Finding the biaxial strain in the (110) plane at which MgScAg2 (Heusler) has the desired mean nearest-neighbour distance

At what biaxial strain in the (110) plane does the mean nearest-neighbour distance of MgScAg2 (Heusler) reach 2.77 Å, within 0.01 Å? This is determined by calculations with PBEsol in GPAW. Runs can be carried out at the following settings only: -3.6, -2.4, -1.2 and 0 %.

The initial run at 0 % gives a value of 2.88 Å.

The value obtained is too high. Physically, stretching a crystal usually moves its atoms apart. The search accordingly proceeds to -2.4 %, with a result of 2.80 Å.

A straight line through the last two runs reaches the target at about -3.3 %. The nearest setting available is -3.6 %, which gives 2.77 Å.

The result lies within the tolerance of the target value, so the search is complete after three runs.

A summary of the runs, in the sequence in which they were made, is given below.

<table>
<tr><th>strain (%)</th><th>mean nearest-neighbour distance (Å)</th></tr>
<tr><td>0</td><td>2.88</td></tr>
<tr><td>-2.4</td><td>2.80</td></tr>
<tr><td>-3.6</td><td>2.77</td></tr>
</table>